Our task is to find the strain along [100] under uniaxial stress at which Al2Ru (Fddd) has a uniaxial stress of 2.815 GPa, within 0.600 GPa. We shall do this by running PET-MAD-S 1.6 calculations in UPET 0.3.1. Only the following settings are available for the runs: -2, -1, +1 and +2 %.

At -1 %, the first run comes out at -3.227 GPa. At the moment the value is too low. It helps to recall that more stretching needs more tensile stress. Following this, we choose +2 %, and the result is 5.772 GPa. If we draw a straight line through the last two results, it meets the target at roughly +1.0 %. We therefore run at +1 %, the closest available setting, and get 2.950 GPa. That falls within the tolerance, and the search is complete.